## Shear modulus as a selection criterion for crystals that contain arsenic

A shear modulus of 29.16 GPa, within 0.70 GPa, is the target of this search among 14 crystals that contain arsenic. For each candidate, the shear modulus is obtained from a separate GFN1-xTB calculation in tblite 0.8.0. Earlier calculations provide the mean nearest-neighbour distance for each candidate. These values are collected below.

\begin{tabular}{lrr}
\hline
candidate & structure & mean nearest-neighbour distance (Å) \\
\hline
GaAlAs2 & P4/mmm & 2.6066 \\
AlGaInAs3 & Cm & 2.4281 \\
Ga2InAs3 & P3m1 & 2.4821 \\
Al3AsP2 & P-4m2 & 2.3945 \\
Ga2InAs3 & I-4m2 & 2.4904 \\
B4AsPN2 & P1 & 1.6366 \\
AlGa6As5N2 & Cm & 2.2457 \\
In7As2P3N2 & Cm & 2.4277 \\
Al6AsP5 & P-4m2 & 2.3997 \\
Al2Ga2SbAs2P & Ama2 & 2.4307 \\
Ga7SbAs6 & I-4m2 & 2.5141 \\
Al4AsP3 & P-4m2 & 2.3956 \\
GaAlAs2 & Cm & 2.4410 \\
Al5As2P3 & C2 & 2.3883 \\
\hline
\end{tabular}

Candidates are selected using a trend found in earlier results for crystals that contain arsenic: those with a larger mean nearest-neighbour distance mostly have a lower shear modulus.

1. A first calculation is made for Al6AsP5, yielding 36.15 GPa.
2. This result is above the target, so a crystal with a larger mean nearest-neighbour distance is taken next: Ga2InAs3 (P3m1), whose mean nearest-neighbour distance is 2.4821 Å. It gives 23.46 GPa.
3. A linear estimate from the last two results places the target near a mean nearest-neighbour distance of 2.4451 Å. The closest remaining candidate is GaAlAs2 (Cm), at 2.4410 Å, which yields 29.58 GPa.

This crystal is therefore accepted as the one looked for, and the search is concluded.